Unnamed-code calculations with PBEsol guide the search. The target is a volume per atom of 16.235 Å³ for Ta2Si (I4/mcm), within 0.030 Å³. We vary the biaxial strain in the (110) plane. We can run the calculation only at 0, +1, +2 and +3 %.

We start at 0 %. The result is 15.816 Å³. Here stretching a crystal usually gives it more volume. Our result is too low, so +2 % is the sensible next step. It yields 16.226 Å³. That is close enough to 16.235 Å³, and we stop here after two runs.